My aim was a crystal with a maximum zone-centre phonon frequency without LO shift of 705.6 cm⁻¹, within 10.0 cm⁻¹, chosen from 11 crystals that contain iodine. I calculated each candidate's maximum zone-centre phonon frequency without LO shift in turn with PBE+D3(BJ) in VASP 6.6.1.

I started from earlier calculations, which provide the volume per atom of every candidate, as listed below.

| candidate | structure | volume per atom (Å³) |
|---|---|---|
| HgPbI4 | R-3m | 38.758 |
| CdI2 | P6_3mc | 35.418 |
| Pb2I3Br | P3m1 | 40.257 |
| LaIO | P4/nmm | 25.653 |
| InAgI4 | P2/m | 34.672 |
| Ag4I3Cl | P3m1 | 29.336 |
| InSbI3Cl3 | P3 | 34.370 |
| AlIO | Pmmn | 19.046 |
| ZnCdAsI | R3m | 30.606 |
| BiSbS2I2 | Pmn2_1 | 29.341 |
| PbI2 | CdI2 type | 41.834 |

To pick the next candidate, I leaned on a pattern seen in earlier results for crystals that contain iodine: where the volume per atom is larger, the maximum zone-centre phonon frequency without LO shift is mostly lower.

I began with InSbI3Cl3 and got 234.9 cm⁻¹. Since the value is too low, I chose LaIO, with a volume per atom of 25.653 Å³, which is smaller. The result is 446.2 cm⁻¹. The result is below the target, so I picked AlIO, whose volume per atom is smaller at 19.046 Å³. It gives 707.0 cm⁻¹. That value is what I was looking for, so the search ends with this crystal.